Using VASP with PBE, a series of runs is made to locate the biaxial strain in the (0001) plane at which the density of states near the Fermi level of Ni4Si3Ge (R3) matches 0.40 states/eV per atom to within 0.01 states/eV per atom. The available runs are restricted to -3.6, -2.4, -1.2 and 0 %.

The first run, at 0 %, gives 0.36 states/eV per atom.

The first run was made at one end of the range of settings, and its value came out too low. Only settings on one side of it therefore remain, so -2.4 % was run next, giving 0.40 states/eV per atom.

This falls within tolerance, so the search is complete after two runs.